**Finding the biaxial strain in the (0001) plane at which KBrO3 (R3m) reaches the wanted volume per atom**

The task is to find the biaxial strain in the (0001) plane giving KBrO3 (R3m) a volume per atom of 16.66 Å³, to within 0.03 Å³. Runs are done with vdW-DF-cx in SIESTA. The available settings are limited to 0, +1.2, +2.4 and +3.6 %.

We start at 0 % and obtain 16.45 Å³. The value so far is too low. Since stretching a crystal usually gives it more volume, the next run used +1.2 %, which gave 16.64 Å³. The result meets the target of 16.66 Å³ within tolerance, and the search is complete.